### Crystals that contain selenium screened for a wanted formation energy

This section identifies which of 13 crystals that contain selenium has a formation energy of -0.811 eV/atom, within 0.040 eV/atom. We calculated candidates one by one with PBE in Quantum ESPRESSO.

The table lists the mean atomic mass of each candidate, which was already known.

```
candidate     structure  mean atomic mass (u)
Ge2Sn2Te3Se          Cm                 105.6
MgZnH4Se2O10        P-1                  22.9
Zn7Te5Se2           R3m                  89.5
MgHg3Se2S2         P3m1                 106.0
MoTeSe6            Pmm2                  87.2
Zn3Cd2TeSe4        Imm2                  86.4
Pd2TeSe           P-6m2                 104.9
HgSbSe2            P3m1                 120.1
Cd5Hg3SeS7          R3m                  91.7
CdPb4Te4Se          R3m                 153.1
Ta2Se5             C2/m                 108.1
MgCdSe2            P3m1                  73.7
Lu4HfSe4O4         C2/m                  96.8
```

Earlier results for crystals that contain selenium show that those with a higher mean atomic mass mostly have a higher formation energy. We used this to guide the choice.

1. For Ge2Sn2Te3Se, the first candidate, the formation energy is -0.212 eV/atom.
2. To lower the result, we chose MgCdSe2, whose mean atomic mass is lower (73.7 u). This gives -0.932 eV/atom.
3. The linear estimate for the mean atomic mass is 79.1 u. Among those left, Zn3Cd2TeSe4 is closest, at 86.4 u. Its value is -0.603 eV/atom.

The search ends here with no result. The mean atomic mass sought lies between 73.7 u and 86.4 u, as follows from the computed values and the search rule. None of the uncomputed candidates falls in this window. The closest result remains that of MgCdSe2, at -0.932 eV/atom, against a target of -0.811 eV/atom.